The search seeks, among 11 crystals of space group P4/nmm, one with a minimum direct gap of 1.5 eV to within 0.2 eV, calculating each candidate in turn with optB88-vdW in CP2K. From earlier calculations, the candidates have the following volumes per atom.

\begin{tabular}{lr}
\hline
candidate & volume per atom (Å³) \\
\hline
SrGeCl4 & 25.614 \\
BaBrF & 26.039 \\
BiBrO & 21.972 \\
BaGeCl4 & 27.317 \\
CaGeCl4 & 24.471 \\
BaIF & 29.662 \\
SnO & 19.604 \\
KCaBi & 40.782 \\
WO3 & 13.973 \\
SrSnN2 & 17.385 \\
BaClF & 23.928 \\
\hline
\end{tabular}

Among crystals of space group P4/nmm, a larger volume per atom has mostly gone with a larger minimum direct gap in earlier results. The choice of candidates follows this rule.

1. Starting with WO3, the result is 0.6 eV.
2. Too low, so the search turns to a larger volume per atom, choosing SrSnN2 (17.385 Å³), which gives 0.9 eV.
3. The last two results, joined by a straight line, point to a volume per atom near 24.209 Å³. Among those left, CaGeCl4 at 24.471 Å³ is closest, and it gives 3.3 eV.
4. A straight line through the last two results puts the target at a volume per atom of about 19.157 Å³. Of those left, SnO comes nearest (19.604 Å³) and gives 2.0 eV.

The results so far and the search rule place the sought crystal at a volume per atom between 17.385 Å³ and 19.604 Å³, but none of the remaining candidates falls in this range. The closest result, 2.0 eV, was obtained for SnO.